Out of 9 films with (010) faces, we want the one with an ionisation energy of 5.962 eV, give or take 0.100 eV. Each candidate gets its own LAK run in VASP. The structures weren't relaxed with the same method. That was done beforehand with r2SCAN.

First, the band gap of each candidate. These come from earlier calculations.

```
candidate,crystal structure,film,band gap (eV)
NbVO5(010),Cm,9.3 Å,2.060
ScAl5N6(010),C2/m,13.2 Å,1.383
AlIn2As3(010),Imm2,18.9 Å,1.444
HfGeO4(010),Cmmm,13.3 Å,2.193
LiBO2(010),P2_1/c,10.9 Å,5.899
Ge2BiSbTe5(010),Cm,12.1 Å,0.689
RbO(010),Immm,11.9 Å,1.542
Ta2O5(010),Cmmm,6.6 Å,2.618
Cd2Pb3Se5(010),C2/m,12.0 Å,1.509
```

Earlier results for films with (010) faces show a pattern. Those with a larger band gap mostly have a higher ionisation energy. We use that to pick the next candidate.

For Cd2Pb3Se5(010), the ionisation energy is 4.841 eV. That's our starting point.

Too low. So next we want a larger band gap. That's Ta2O5(010), at 2.618 eV. It gives 5.912 eV.

That matches 5.962 eV. This is the one. It took two runs.